Which of 10 crystals of three elements has an effective hole mass of 0.91 mₑ, within 0.03 mₑ? Candidates are calculated one after another with r2SCAN+rVV10, run in VASP.

Earlier calculations give the following values of minimum direct gap for the candidates.

| candidate | structure | minimum direct gap (eV) |
|---|---|---|
| ZnSnSe2 | P-6m2 | 0.76 |
| Sn2SeS | Pmc2_1 | 1.20 |
| MoSeS | P-6m2 | 0.86 |
| CrHg2O4 | C2/c | 1.16 |
| PtGeO2 | P4mm | 1.23 |
| HfSnS4 | P-3m1 | 2.03 |
| PbSnS2 | P3m1 | 1.12 |
| GeSnS2 | P4mm | 0.59 |
| Ge2Sb2Se5 | P-3m1 | 0.33 |
| SrMgO2 | P4/mmm | 2.61 |

The choice was guided by earlier results for crystals of three elements: where the minimum direct gap is larger, the effective hole mass is mostly larger as well.

The search starts with CrHg2O4, for which an effective hole mass of 0.60 mₑ is obtained.

Since the last value falls short of the target, a candidate with a larger minimum direct gap is chosen. HfSnS4 (2.03 eV) gives 0.92 mₑ.

This crystal matches the target, so the search is stopped. Total: two runs.